**Finding a match for a given density of states near the Fermi level in crystals of four elements**

Search among 8 crystals of four elements for a density of states near the Fermi level of 0.43 states/eV per atom, tolerance 0.01 states/eV per atom. Method: PBEsol+SOC in GPAW, one candidate per run. Before these calculations, the structures were relaxed with PBEsol. The mean atomic mass of each candidate is already known:

```
candidate    structure  mean atomic mass (u)
Ta2Nb2Si3Ge         Pm                 88.07
BaTiNi2Sb2         R3m                 91.02
Ga3AsPN           P3m1                 54.85
AlGa3As2N2        Cmm2                 51.75
ScTaIn2As2        F222                100.90
In3AsPN           P3m1                 77.39
SrZrZn4Sb4        P2/m                 92.74
Hf4Al2CN         P-3m1                 99.24
```

Earlier results on crystals of four elements are used here. In that group, the density of states near the Fermi level is mostly higher where the mean atomic mass is higher.

SrZrZn4Sb4 is calculated first and gives 0.46 states/eV per atom. Too high. We choose Ta2Nb2Si3Ge, with a lower mean atomic mass of 88.07 u. It gives 0.40 states/eV per atom. The last two results, on a straight line, point to a mean atomic mass of about 90.40 u. BaTiNi2Sb2 (91.02 u) is nearest and gives 0.43 states/eV per atom. This is the crystal in question, and the search is done.